This section follows a search among 10 point defects in crystals that contain indium for a change in volume per atom of -0.782 %, within 0.090 %, in which the candidates are calculated one at a time with PBE+D3(BJ) in the unnamed code. The distance to the site's neighbours of each candidate is already known from earlier calculations and is listed in the following table.

| candidate | crystal structure | defect | mean distance to neighbours (Å) |
|---|---|---|---|
| GaIn2Se3 | P1 | Cd-doped, cell of 36 atoms | 2.671 |
| In2TeSe | P1 | As-doped, cell of 32 atoms | 2.728 |
| InSe | R3m | Si-doped, cell of 28 atoms | 2.439 |
| ZnIn2S4 | P6_3mc | Cu-doped, cell of 42 atoms | 2.309 |
| Ga3InTe2Se2 | P3m1 | Si-doped, cell of 32 atoms | 2.396 |
| Ga3InSeS3 | P3m1 | I-doped, cell of 32 atoms | 2.813 |
| GaInSe2 | Pm | Cd-doped, cell of 32 atoms | 2.663 |
| GaIn3Se2S2 | P3m1 | As-doped, cell of 32 atoms | 2.589 |
| GaInTeSe | R3m | I-doped, cell of 28 atoms | 2.847 |
| GaIn7TeSe7 | P3m1 | Sb-doped, cell of 64 atoms | 2.783 |

In earlier results for point defects in crystals that contain indium, the distance to the site's neighbours and the change in volume per atom have mostly risen together, so that a larger distance to the site's neighbours points to a larger change in volume per atom. This serves as a guide for the search.

A first calculation, for Si-doped Ga3InTe2Se2, gives -1.291 %. To raise the result, a crystal with a larger distance to the site's neighbours is chosen, namely Si-doped InSe at 2.439 Å, and it yields -0.722 %. That agrees with -0.782 % within the tolerance, so this crystal is the one we were looking for.